Which strain along [001] under uniaxial stress gives Cu3Sn (Pmmn) the wanted volume per atom

The question is at which strain along [001] under uniaxial stress the volume per atom of Cu3Sn (Pmmn) reaches 13.79 Å³, within 0.01 Å³. I answered it with PET-OMAD-S calculations in UPET 0.3.1. The set of possible settings is fixed: -3, -2, -1 and 0 %.

Starting at −3 %, the result is 13.67 Å³. So far the value is too low. The next setting follows from the fact that stretching a crystal usually gives it more volume, which points to −1 %. Its result is 13.74 Å³.

Drawing a straight line through the last two results gives roughly +0.4 %. The next run is at 0 %, the nearest available setting, and gives 13.79 Å³. The value is acceptably close to 13.79 Å³, so no further runs are needed.